The pressure at which the density of AlPt (P2_13) equals 12.84 g/cm³, to within 0.02 g/cm³, is found by calculations in MACE with MACE-MPA-0. Admissible settings: 0, 2, 4 and 8 GPa. No intermediate values can be computed.

At 0 GPa, the first run yields 12.57 g/cm³. With the value too low, the next setting is chosen on the side indicated by physics: pressure raises the density. This gives 2 GPa, with the result 12.71 g/cm³. The linear estimate from the last two runs is about 3.9 GPa. The next run is at the nearest setting, 4 GPa, and gives 12.83 g/cm³. The result lies within the tolerance, and the search stops here, after three runs.

All runs are summarised below, in the order of execution.

```
pressure (GPa)  density (g/cm³)
0                         12.57
2                         12.71
4                         12.83
```